# Dependence of the volume per atom of Ga3NO3 (R-3m) on strain along [11-20] under uniaxial stress

The question addressed here is at which strain along [11-20] under uniaxial stress the volume per atom of Ga3NO3 (R-3m) reaches 10.70 Å³, within 0.01 Å³. It is answered by PBE calculations in VASP 6.6.1. The available runs are restricted to -1, 0, +1 and +2 %, and no intermediate settings can be computed.

A first calculation at +2 % gives 10.80 Å³. The current value is too high. It is known that stretching a crystal usually gives it more volume. The search therefore moves to 0 %, which yields 10.70 Å³. With this result inside the tolerance, the search ends.